## Band gap of PbSe (single layer) as a function of biaxial strain in its plane

We look for the biaxial strain in its plane that brings the band gap of PbSe (single layer) to 1.390 eV (tolerance 0.008 eV), calculating with PBE in VASP. Only the settings -1.2, 0, +1.2 and +2.4 % are available for runs.

Starting at 0 %, the result is 1.286 eV.

This falls short of the target. A run at +1.2 % is needed to see which way to go, and it yields 1.342 eV.

The last two runs, joined by a straight line, point to about +2.2 %. The closest setting we can use is +2.4 %, giving 1.392 eV.

This is within the tolerance, so the search ends.